**On the share of Li replaced by K required for a chosen mean nearest-neighbour distance in Li2O (antifluorite)**

For Li2O (antifluorite), the mean nearest-neighbour distance is to be brought to 2.63 Å, within 0.04 Å, by varying the share of Li replaced by K. Calculations with r2SCAN in the unnamed code supply the values. Calculations are available only at 0, 12.5, 62.5, 87.5 and 100 %.

A first calculation at 62.5 % yields 2.55 Å.
The value is below the target, but the direction of change is not yet known. At 100 %, a second run gives 2.76 Å.
A straight line through the last two runs reaches the target at about 77 %. The nearest available setting is 87.5 %, which gives 2.66 Å.
The search ends here, after three runs. The result is within the tolerance.